### Search for a target lattice thermal conductivity at 300 K among crystals of space group R-3m that contain nitrogen

Among 14 crystals of space group R-3m that contain nitrogen, one is sought whose lattice thermal conductivity at 300 K equals 5.9 W/(m K) within 0.5 W/(m K). Each candidate is calculated in turn with PBEsol in VASP.

For each candidate, the transverse speed of sound has already been calculated. These values are given in the table that follows.

| candidate | transverse speed of sound (km/s) |
|---|---|
| ZnGeN2 | 3.76 |
| Sc2AlInN4 | 4.74 |
| Sr2BrN | 2.54 |
| YSc2InN4 | 4.51 |
| YScAl2N4 | 5.16 |
| CdCN2 | 2.24 |
| MgSnN2 | 4.43 |
| Sc2GaInN4 | 4.01 |
| ScAl2GaN4 | 5.80 |
| Y2ScInN4 | 4.17 |
| Zr3Ge3N8 | 3.54 |
| NaSbN2 | 3.64 |
| Sr2IN | 2.36 |
| CdGeN2 | 3.21 |

Earlier results for crystals of space group R-3m that contain nitrogen show that those with a higher transverse speed of sound mostly have a higher lattice thermal conductivity at 300 K. This guides the choice of candidates.

1. For the first candidate, ScAl2GaN4, the calculated lattice thermal conductivity at 300 K is 11.2 W/(m K).
2. The value exceeds the target. The next choice is YSc2InN4, which has a lower transverse speed of sound of 4.51 km/s, and the calculation gives 9.4 W/(m K).
3. Since the result is above the target, a crystal with a lower transverse speed of sound is chosen next. This is ZnGeN2, whose transverse speed of sound is 3.76 km/s, and its result is 5.6 W/(m K).

This is close enough to the target of 5.9 W/(m K), and the search among the crystals ends here.